The task is to find the biaxial strain in the (0001) plane that brings the volume per atom of Ta4NbC5 (R-3m) to 11.04 Å³, within 0.01 Å³. Each run is a calculation with PET-MAD-S 1.6 in UPET. The calculations are limited to the settings -1.5, -1, -0.5 and 0 %.

The first run is at 0 %. It gives 11.14 Å³.
Physics helps here: stretching a crystal usually gives it more volume. The current value is too high. So we move to -0.5 %. Its result is 11.09 Å³.
From the last two points, a straight line predicts the target at roughly -1.00 %. We choose -1 %, which is closest. The result is 11.04 Å³.
The value matches the target within the tolerance. The search is complete after three runs.